## Crystals of space group Im-3m screened for a given mean nearest-neighbour distance

The question is which of 16 crystals of space group Im-3m has a mean nearest-neighbour distance of 3.19 Å, within 0.02 Å. The mean nearest-neighbour distance is calculated for one candidate at a time with PET-OMat-S in UPET.

Already available for all candidates is the mean atomic mass, as listed below.

| candidate | mean atomic mass (u) |
|---|---|
| Co4Si3Ge | 49 |
| Li3ZnAg4 | 65 |
| Li3MgAg4 | 60 |
| La3YTi4O12 | 44 |
| Ti4Co7Ge6 | 61 |
| Y3ScRh4 | 90 |
| Zr4Ni7Ge6 | 71 |
| Zr4Co7Ge6 | 71 |
| Ti5W3 | 99 |
| Ag4Pt | 125 |
| Ga4NiIr3 | 114 |
| Hf4Co7Ge6 | 92 |
| TiAl3Ni4 | 45 |
| Y3ScHg4 | 139 |
| Hf4Pt7Ge6 | 148 |
| Mn3Fe5 | 56 |

The candidates were chosen with the help of a trend seen in earlier results for crystals of space group Im-3m: where the mean atomic mass is higher, the mean nearest-neighbour distance is mostly larger as well.

First, Li3ZnAg4 is tried, giving 2.74 Å. Too low a value is found, so the search moves to a higher mean atomic mass. For Y3ScHg4, with 139 u, 3.19 Å is obtained. The search is complete at this point. The crystal sought is this one, found after two runs.